**Finding the pressure that gives K6ZnSe4 (P6_3mc) a desired lattice parameter c**

We want to find the pressure at which K6ZnSe4 (P6_3mc) has a lattice parameter c of 7.7036 Å, to within 0.0200 Å, using PET-MAD-S 1.6 calculations in UPET 0.3.1. Calculations are available only at the following settings: 0, 0.5, 1 and 1.5 GPa.

The search opens with a run at 0 GPa, which gives 7.8967 Å.

With the result too high, we can rely on a simple physical fact: pressure usually shortens the lattice parameters. The setting that this suggests next is 1 GPa, and it gives 7.6947 Å. Since this agrees with 7.7036 Å within the tolerance, the search is complete after two runs.